Here's the question. We have 8 point defects in crystals that contain sulfur. Which one has a gap between filled and empty levels of 1.68 eV, within 0.06 eV? We calculate the gap between filled and empty levels with HSE06+D3 in VASP 6.6.1, one candidate at a time. The table below shows the distance to the site's neighbours for each candidate. We have these from earlier calculations.

```
candidate,crystal structure,defect,mean distance to neighbours (Å)
Bi2Te2S,R-3m,"Sb-doped, cell of 35 atoms",2.9760
HgS,P3_221,8.33% Cd,2.4930
SiS2,CdI2 type,3.12% Se,2.4095
Sb2AsS2,C2/m,"In-doped, cell of 30 atoms",2.5734
SnS2,P6_3mc,25% Se,2.5108
Sb2S3,Pnma,"As-doped, cell of 40 atoms",2.6685
GaS,R-3m,25% Al,2.3550
P2S7,P-1,"Sb-doped, cell of 36 atoms",2.4893
```

Here is a useful trend. Among point defects in crystals that contain sulfur, when the distance to the site's neighbours is larger, the gap between filled and empty levels is mostly smaller. Earlier results show this. We follow it. Let's begin with SiS2 with 3.12% Se. We get 2.14 eV. That's above the target. We go for a larger distance to the site's neighbours: SnS2 with 25% Se, with 2.5108 Å. Result: 1.13 eV. A linear estimate from the last two results says: distance to the site's neighbours near 2.4556 Å. The nearest candidate left is Sb-doped P2S7, with 2.4893 Å. Result: 1.70 eV. That is close enough to 1.68 eV. We are done after three runs.